At what strain along [110] under uniaxial stress does AlNi (CsCl type) reach a volume per atom of 12.088 Å³, to within 0.006 Å³? Calculations with PBE in VASP can settle this. The settings available are -2.4, -1.6, -0.8 and 0 %. No other values can be run.

At -1.6 % the result is 12.006 Å³.

At this point the result is too low. The physics helps here: stretching a crystal usually gives it more volume. So -0.8 % is the sensible next step, and it returns 12.045 Å³.

A straight line through the last two runs reaches the target at about +0.08 %. The nearest available setting is 0 %, which gives 12.090 Å³.

The result is within the tolerance around the target, which ends the search after three runs.